Goal: find the biaxial strain in the (001) plane at which the density of Li2TaNbO6 (I4mm) reaches 5.229 g/cm³, within 0.006 g/cm³. Calculations with PBEsol in Quantum ESPRESSO answer this. Calculations are available at -0.75, 0, +0.75 and +1.5 % and at no other settings.

The first run, at 0 %, gives 5.186 g/cm³.

Stretching a crystal usually lowers its density. With the current value too low, that points to -0.75 %, which gives 5.225 g/cm³. Target reached within the tolerance after two runs, so no further runs are needed.